**A search of crystals that contain germanium for a prescribed formation energy**

Calculations with PBEsol in VASP 6.6.1 are used to find, among 15 crystals that contain germanium, one with a formation energy of −1.083 eV/atom within 0.060 eV/atom. Each calculation treats a single candidate.

For each candidate, the table below gives the volume per atom obtained in previous calculations.

```json
[
  {"candidate": "Li4GeSn3N4O4 (P1)", "volume per atom (Å³)": 12.439},
  {"candidate": "YTiGe (P4/nmm)", "volume per atom (Å³)": 20.335},
  {"candidate": "Hf3TiSi2Ge2 (Fmmm)", "volume per atom (Å³)": 16.978},
  {"candidate": "Si8GePb3 (Cm)", "volume per atom (Å³)": 24.379},
  {"candidate": "NiPd2PtGe2 (P-6m2)", "volume per atom (Å³)": 14.110},
  {"candidate": "Ru2Si3Ge (Pn-3m)", "volume per atom (Å³)": 15.360},
  {"candidate": "PdPtSiGe (Pm)", "volume per atom (Å³)": 15.374},
  {"candidate": "MnGeTe2 (P4/mmm)", "volume per atom (Å³)": 24.117},
  {"candidate": "GePb3C2 (P6_3mc)", "volume per atom (Å³)": 22.409},
  {"candidate": "LuMgScGe2 (Cmmm)", "volume per atom (Å³)": 19.650},
  {"candidate": "CaGe2O5 (C2/c)", "volume per atom (Å³)": 11.438},
  {"candidate": "SrZrZn6Ge3 (P-6)", "volume per atom (Å³)": 17.567},
  {"candidate": "Cr3GeP (P-42_1m)", "volume per atom (Å³)": 13.528},
  {"candidate": "Si2GeN4 (Imma)", "volume per atom (Å³)": 8.846},
  {"candidate": "Co2Pt2GePb (P-6m2)", "volume per atom (Å³)": 15.345}
]
```

Earlier results for crystals that contain germanium show that those with a larger volume per atom mostly have a higher formation energy. This guides the choice of the next candidate.

1. The first calculation, for SrZrZn6Ge3, yields a formation energy of −0.286 eV/atom.
2. The result exceeds the target. The next candidate is therefore Li4GeSn3N4O4, whose volume per atom is smaller at 12.439 Å³. Its result is −1.073 eV/atom.

The crystal thus meets the target of −1.083 eV/atom, and no further candidate is examined.